Here the question is which of 13 crystals that contain cadmium reaches a volume per atom of 11.15 Å³, within 0.90 Å³. We answer it by calculating one candidate after another with PET-OMat-S in UPET.

For every candidate, the mean atomic mass is available beforehand and appears in the table below.

| candidate | structure | mean atomic mass (u) |
|---|---|---|
| ZnCd2S3 | C2 | 64.4 |
| ZnCdSnPb2Se5 | Cm | 110.6 |
| Cd3Se2S | I-4m2 | 87.9 |
| Zn3CdS4 | P-43m | 54.6 |
| CdHgTeSe | P3m1 | 129.9 |
| CdSb4 | P2_1/c | 119.9 |
| MgZn2CdO4 | Cm | 41.4 |
| CdPb3Te4 | Imma | 155.6 |
| Cd4Te2SeS | P3m1 | 102.0 |
| Cd2TeSe | R-3m | 107.8 |
| Mg2CdO3 | P-3m1 | 34.8 |
| CdNi2O4 | I4_1/a | 42.0 |
| MgCdGePbO6 | R3 | 51.3 |

The search draws on a trend among crystals that contain cadmium: in earlier results, those with a higher mean atomic mass mostly show a larger volume per atom.

First in line is Cd3Se2S, with a calculated volume per atom of 28.60 Å³. To bring the result down, the next candidate is Mg2CdO3, whose mean atomic mass of 34.8 u is lower. It gives 10.97 Å³. This crystal fits the target of 11.15 Å³, and the search concludes after two runs in total.